Which biaxial strain in the (001) plane brings AlGa3P4 (Amm2) to the wanted maximum zone-centre phonon frequency without LO shift

At which biaxial strain in the (001) plane does AlGa3P4 (Amm2) reach a maximum zone-centre phonon frequency without LO shift of 436.2 cm⁻¹, within 0.6 cm⁻¹? I worked this out with PBEsol calculations in VASP 6.6.1. For the setting itself, the options are limited to -1.5, -0.75, 0, +0.75 and +1.5 %.

Starting at 0 %, the calculation gave 437.8 cm⁻¹.

Since the value was too high and a single run gives no direction, I tried +1.5 % next and got 431.9 cm⁻¹.

A linear estimate from the last two runs gives about +0.41 %. Running at +0.75 %, the nearest setting available, gave 435.0 cm⁻¹.

Neither of the adjacent settings 0 % and +0.75 % gets within the tolerance, although 436.2 cm⁻¹ lies between what they give. The best of them is +0.75 %, with 435.0 cm⁻¹. By linear interpolation the target would be reached at about +0.43 %, which is not one of the available settings.